The aim here is to find the share of P replaced by Sb at which ZnSnP2 (I-42d) has a lattice parameter c of 12.248 Å, give or take 0.070 Å, using calculations with PBEsol in the unnamed code. Any answer has to come from a short list, since runs are available at 0, 25, 50, 75 and 100 % and nowhere in between.

The opening run is made at 100 % and returns 12.615 Å. The search began at an extreme setting, and the result came out too high. That leaves settings on one side only. Trying 75 % next gives 12.242 Å. That is within the tolerance, so the search stops here.